### Searching crystals of space group P3m1 for a target density

Among 16 crystals of space group P3m1, we searched for one with a density of 13.98 g/cm³, within 0.40 g/cm³, calculating the density with r2SCAN in the unnamed plane-wave code for one candidate at a time.

The following table contains the mean atomic mass of all candidates, which was known in advance.

| candidate | mean atomic mass (u) |
|---|---|
| AlB2AsP2 | 31 |
| Ge9Sn4Pb3 | 109 |
| AlCuIr | 94 |
| TaNbC | 95 |
| AlCuAg | 66 |
| TiGa2Ag | 74 |
| Ti2MoCN2 | 39 |
| TaGeC2 | 69 |
| ZrSi7C8 | 24 |
| In4PN3 | 67 |
| HfTi3Al2C2 | 50 |
| AlIn3Sb4 | 107 |
| NbCr2CN2 | 39 |
| Ga6Sb3As2P | 80 |
| Cu3AgPt2 | 115 |
| Ag2RhIr | 128 |

For crystals of space group P3m1, earlier results indicated that the density was mostly higher when the mean atomic mass was higher. The choice of candidates followed this trend.

For HfTi3Al2C2, calculated first, the density came out as 5.70 g/cm³. Since the value fell short of the target, the next candidate was chosen with a higher mean atomic mass. The calculation for Ag2RhIr (128 u) yielded 13.72 g/cm³. This crystal was therefore identified as the one sought, and the search ended after two runs.